### Selecting from crystals of space group P-6m2 by elastic constant C33

The task is to find, among 13 crystals of space group P-6m2, a crystal with an elastic constant C33 of 189.5 GPa within 10.0 GPa. We use PET-OMat-S in UPET and treat the candidates one by one. The following table gives, for every candidate, the mean nearest-neighbour distance known from earlier calculations.

\begin{tabular}{lr}
\hline
candidate & mean nearest-neighbour distance (Å) \\
\hline
CuPd2Sn & 2.631 \\
Ba3BiP & 3.227 \\
CoAg2Sn2 & 2.684 \\
Ta4AlInC2 & 2.375 \\
Cr3In2Fe3 & 2.469 \\
Ca3SeS2 & 2.882 \\
Al5GaN6 & 1.915 \\
Al3Rh & 2.613 \\
Fe6Si2GeSn3 & 2.475 \\
TaNb4N5 & 2.239 \\
Sr2AgAuSb2 & 3.013 \\
MgMn6Ga3As3 & 2.554 \\
Cd3Ge3B2C2 & 2.217 \\
\hline
\end{tabular}

The choice of the next candidate follows a trend seen in earlier results for crystals of space group P-6m2: a larger mean nearest-neighbour distance mostly comes with a lower elastic constant C33.

The first candidate is Fe6Si2GeSn3, and its elastic constant C33 comes out as 238.8 GPa.

Too high a value calls for a larger mean nearest-neighbour distance. With 2.613 Å, Al3Rh fits, and its calculation yields 210.9 GPa.

From a linear estimate through the last two points, the target requires a mean nearest-neighbour distance near 2.719 Å. The nearest remaining candidate is CoAg2Sn2, at 2.684 Å, which gives 158.2 GPa.

The value lies below the target. We therefore choose CuPd2Sn, with a smaller mean nearest-neighbour distance of 2.631 Å, and obtain 188.1 GPa.

This crystal matches the target 189.5 GPa and ends the search after four runs.